### Setting share of Au replaced by Co so that Au (fcc) has the wanted Debye temperature

At which share of Au replaced by Co does the Debye temperature of Au (fcc) reach 478 K, within 20 K? We answer this with PET-OMat-S calculations in UPET. We can only run the calculations at 0, 25, 50, 75 and 100 %.

The search opens with a run at 50 %, which gives 248 K. That is too low. One run does not show which way to go, so a second run follows at 0 %. It gives 51 K. The value moved away from the target, so we turn around and try 100 %. The result is 491 K. The result matches the target within the tolerance, so we stop here.